For ZrHf3O8 (P-4m2), the biaxial strain in the (001) plane is sought that gives a density of 9.307 g/cm³, with a tolerance of 0.020 g/cm³. All runs use SevenNet-l3i5 in SevenNet 0.13.0. The available settings are limited to -3, -2, -1 and 0 %, and each run uses one of these.

Starting at −3 %, the calculation yields 9.621 g/cm³. At this stage the result is too high, and stretching a crystal usually lowers its density. Setting −2 % is therefore run next. It gives 9.466 g/cm³. On a linear estimate the target lies at about −1.0 %. Of the settings available, −1 % is nearest. It gives 9.318 g/cm³. That lies within the tolerance, and no further runs are needed.